Band gap of MgGeO3 (R32) as a function of pressure

The aim is to find the pressure at which MgGeO3 (R32) has a band gap of 3.68 eV, within 0.02 eV. Method: SCAN in GPAW 26.7.0. Structures had been relaxed with PBE before these calculations. Calculations can be done at 0, 2, 4 and 8 GPa and at no other setting.

A run at 4 GPa yields 3.47 eV. This falls short of the target. To find the direction, a second run is made at 0 GPa. The result is 3.25 eV. By a straight line through the last two points, the target lies at about 7.8 GPa. 8 GPa is the nearest setting and gives 3.67 eV. This meets the target of 3.68 eV within the tolerance, and the search ends after three runs.